Locating the biaxial strain in the (0001) plane at which HgTe (P3_221) attains a given density

Using PBE in VASP 6.6.1, we determined the biaxial strain in the (0001) plane required for the density of HgTe (P3_221) to equal 7.88 g/cm³ within 0.03 g/cm³. Runs are available at -2, -1, 0, +1 and +2 % and at no other settings.

At 0 %, the initial run gave a value of 8.00 g/cm³. It is known that stretching a crystal usually lowers its density. With the current value too high, the search moved to +2 %, where the result was 7.75 g/cm³. A straight line through the last two points reaches the target at about +1.0 %. The nearest available setting is +1 %, which gave 7.88 g/cm³. With this value inside the tolerance, the search was concluded.

For reference, the runs described above are summarised below in chronological order.

```
strain (%)  density (g/cm³)
0                      8.00
2                      7.75
1                      7.88
```